This section looks for a crystal among 11 crystals of space group R3m whose volume per atom is 11.9 Å³, within 0.8 Å³. Candidates are calculated one after another with optB88-vdW in SIESTA.

Below, each candidate is shown with its mean atomic mass, which is available in advance.

| candidate | mean atomic mass (u) |
|---|---|
| AlIn4P5 | 64.1 |
| Hg2TeSe | 151.9 |
| GeSiC2 | 31.2 |
| Cd7Se3S4 | 82.3 |
| Mg5Se2S3 | 37.6 |
| PbTiO3 | 60.6 |
| AlIn4As5 | 86.1 |
| ZnTe | 96.5 |
| ZnCdSeS | 72.2 |
| ScBiTeSe2 | 107.9 |
| AlIn4Sb5 | 109.5 |

Earlier results for crystals of space group R3m show that those with a higher mean atomic mass mostly have a larger volume per atom. This guides the choice of candidates.

For AlIn4P5, the first candidate, the result is 25.7 Å³. That is too high, so a crystal with a lower mean atomic mass comes next: GeSiC2, with 31.2 u. It gives 11.6 Å³. The search ends here, since this crystal meets the target of 11.9 Å³.